Search among sheets that contain sulfur for a target ionisation energy

Among 12 sheets that contain sulfur, a crystal with an ionisation energy of 7.116 eV (tolerance 0.060 eV) is sought. Each candidate is calculated separately with r2SCAN+D3(BJ)-ATM in the unnamed code. The candidates and their band gap, as obtained in earlier calculations:

```
candidate           form  band gap (eV)
MoSeS           2 layers           1.33
ZrHfS4          2 layers           1.48
SnS2            5 layers           1.88
ZrHfSn2S8       2 layers           1.61
Li3AlGa2S6      2 layers           2.82
CaBiS2F     single layer           1.00
V2Pd3S8         3 layers           1.33
W2SeS3          2 layers           1.56
BiSbS3          2 layers           0.97
NbReMoS6    single layer           1.21
WS2             2 layers           1.50
WSeS        single layer           1.84
```

The choice is guided by earlier results for sheets that contain sulfur: in these, the ionisation energy is mostly higher where the band gap is larger.

Candidate 1: ZrHfS4. Calculated ionisation energy: 6.734 eV. To raise the result, WSeS is chosen, whose band gap is larger (1.84 eV). Its value is 5.569 eV. WSeS moves the result in the wrong direction. The rule based on band gap does not hold in this case, and the search is continued. Since the value falls short of the target, the search moves to a larger band gap. Li3AlGa2S6, at 2.82 eV, gives 7.140 eV. The result agrees with the target of 7.116 eV within the tolerance. This crystal is therefore the one sought, found after three runs.